Target: a minimum direct gap of 3.151 eV, within 0.200 eV, among 14 crystals of three elements. Candidates are computed one by one using HSE06+D3 in VASP.

From earlier calculations, the candidates have the following volumes per atom:

| candidate | structure | volume per atom (Å³) |
|---|---|---|
| GeSbTe3 | R-3 | 32.704 |
| AlSbCl6 | C2/m | 32.224 |
| H6SeC8 | P2_1 | 11.086 |
| InBiTe3 | R3m | 32.908 |
| H3SeC4 | P2_1/c | 12.703 |
| Mo2SeS3 | Pm | 18.277 |
| CdH6C2 | P2_1/c | 10.858 |
| ScNbF8 | Amm2 | 12.104 |
| GaHgCl4 | P-1 | 29.393 |
| SiSbTe3 | R-3 | 32.388 |
| H6C8S | P2_1 | 10.603 |
| H4SeC7 | Pbca | 11.876 |
| H27C17S | P-1 | 8.189 |
| ScSiSe3 | P-31m | 24.896 |

Earlier results show that, for crystals of three elements, the minimum direct gap is mostly smaller when the volume per atom is larger. This guides which candidate comes next. The first candidate is H27C17S, with a minimum direct gap of 3.561 eV. Above the target, hence CdH6C2 next, whose volume per atom of 10.858 Å³ is larger. Result: 5.054 eV. The result for CdH6C2 moved away from the target, against the rule of thumb, so the volume per atom is not all that counts. The search continues. Since the value is too high, we pick ScSiSe3 with its larger volume per atom (24.896 Å³) and obtain 2.012 eV. From a straight line through the last two points, the volume per atom should be near 19.640 Å³. We choose Mo2SeS3, with 18.277 Å³, and obtain 2.126 eV. Below the target, hence H4SeC7 next, whose volume per atom of 11.876 Å³ is smaller. Result: 3.433 eV. By a straight line through the last two results, the target lies at a volume per atom of about 13.257 Å³. The closest remaining crystal, H3SeC4 (12.703 Å³), gives 3.341 eV. The target, 3.151 eV, is met within tolerance, so the search ends with this crystal after six runs.